The search covers 12 crystals that contain tin, with a target maximum zone-centre phonon frequency without LO shift of 256.2 cm⁻¹ and a tolerance of 40.0 cm⁻¹. Calculations are made with PET-MAD-S 1.6 in UPET 0.3.1, one candidate at a time.

From previous calculations, the mean nearest-neighbour distance is available for each candidate. These values are given below.

| candidate | mean nearest-neighbour distance (Å) |
|---|---|
| MgSn2As2 (R-3m) | 2.78 |
| Sn2CN4 (Pm) | 1.76 |
| Si4Sn3C5 (P3m1) | 2.01 |
| Nb2GeSnO8 (Cmm2) | 1.98 |
| GeSn5Pb4 (Imm2) | 2.83 |
| InAg2Sn (P-6m2) | 2.96 |
| Si5Sn3C6 (R3m) | 1.96 |
| GeSn2Pb (P3m1) | 2.74 |
| Sr3SnO (Pm-3m) | 2.79 |
| SiGe4Sn (P3m1) | 2.47 |
| Li2AuSn (F-43m) | 2.81 |
| Cd2Sn2Se3S (R3m) | 2.86 |

In choosing among the candidates, use is made of the observation that, for crystals that contain tin, a larger mean nearest-neighbour distance mostly goes with a lower maximum zone-centre phonon frequency without LO shift. For Si4Sn3C5, the first candidate, the maximum zone-centre phonon frequency without LO shift comes out as 1490.8 cm⁻¹. This is too high, so a crystal with a larger mean nearest-neighbour distance is taken next: InAg2Sn, with 2.96 Å. It gives 138.4 cm⁻¹. The linear estimate based on the last two results is a mean nearest-neighbour distance of 2.88 Å. Cd2Sn2Se3S, with 2.86 Å, is the closest candidate left, and 213.5 cm⁻¹ is obtained. From a straight line through the two latest results, a mean nearest-neighbour distance of about 2.80 Å is expected. Of the remaining crystals, Sr3SnO (2.79 Å) is nearest, giving 256.2 cm⁻¹. The search among the crystals ends here, since this one fulfils the condition.